Among 10 crystals of space group P3m1 that contain sulfur, a crystal with a minimum optical phonon frequency of 27 cm⁻¹, within 1 cm⁻¹, was sought. Candidates were calculated one after another using PET-OMAD-S in UPET. The table below gives the known mean atomic mass of each candidate.

```
candidate    mean atomic mass (u)
Zn6Te3Se2S                   80.4
MgHg3Se2S2                  106.0
Zn2Cd4Se3S3                  76.1
MgCd2TeS2                    73.5
Mg2Zn2TeS3                   50.4
Cd3TeS2                      88.2
CdZnS2                       60.5
Zn6CdHgS8                    60.1
Cd3HgS4                      83.3
HgPbSeS                     129.7
```

Among crystals of space group P3m1 that contain sulfur, a higher mean atomic mass had mostly gone with a lower minimum optical phonon frequency in earlier results, and the choice was guided by this. The first candidate was MgCd2TeS2, with a minimum optical phonon frequency of 34 cm⁻¹. Since the last result exceeded the target, Cd3HgS4 was tried next, as its mean atomic mass of 83.3 u was higher. It gave 24 cm⁻¹. A straight line through the last two results put the target at a mean atomic mass of about 80.4 u. Of the remaining candidates, Zn6Te3Se2S came nearest, with 80.4 u, and it gave 27 cm⁻¹. This crystal was within the tolerance of the target, and the search ended after three runs.